At which shear strain between [0001] and [1-100] does the mean nearest-neighbour distance of LaLuO3 (P3m1) reach 2.288 Å, within 0.002 Å? Calculations with CHGNet 0.3.0 in the chgnet package answer this. No setting other than 0, +2.25, +4.5 and +6.75 % can be run.

A first calculation at 0 % yields 2.295 Å. Since the first run was already at an end of the range and came out too high, all remaining settings lie on one side. +2.25 % is next and gives 2.288 Å. That is within tolerance, so no further run is needed. The search took two runs.